The maximum zone-centre phonon frequency without LO shift of YZrCl2 (single layer) should come to 299.7 cm⁻¹, within 0.7 cm⁻¹. The biaxial strain in its plane that achieves this is sought with r2SCAN in the unnamed code. Runs are possible only at 0, +1.2, +2.4 and +3.6 %.

At +2.4 %, the first result is 290.6 cm⁻¹. Too low so far. With a single point the direction is unknown, so +1.2 % is tried next, giving 295.5 cm⁻¹.

A straight line through the last two runs reaches the target near +0.2 %. The nearest available setting is 0 %, which gives 300.2 cm⁻¹. That is within the tolerance of the target, so the search ends.